The task is to find the biaxial strain in the (001) plane at which CeO2 (fluorite) has a minimum direct gap of 2.373 eV, to within 0.006 eV. Each run uses r2SCAN in GPAW 26.7.0. The structures used here come from an earlier relaxation with PBEsol. Runs can only be done at -1, -0.5, 0, +0.5 and +1 %. Nothing in between is available.

The first run, at +1 %, gives 2.270 eV. Run 1 was at an end of the available range. The value was too low. The search continues on the one remaining side. Setting 0 % gives 2.351 eV. The linear estimate from the last two runs puts the target near −0.27 %. We run at −0.5 %, the closest setting, and obtain 2.370 eV. The target of 2.373 eV is met within the tolerance, and the search finishes after three runs.